Question: at which thickness of a film with (001) faces does the electron affinity of CdCl2 (Pnnm) reach 4.596 eV, within 0.020 eV? Answered by calculations with HSE06 in Quantum ESPRESSO. Geometries come from an earlier relaxation with r2SCAN. Settings that can be run are limited to 3.9, 5.8, 7.8 and 9.7 Å.

Run 1, at 5.8 Å, gives 4.488 eV.

The value is below the target, and the direction is not yet known. Second run at 9.7 Å gives 4.608 eV. That meets the target 4.596 eV within tolerance. Search stopped after two runs.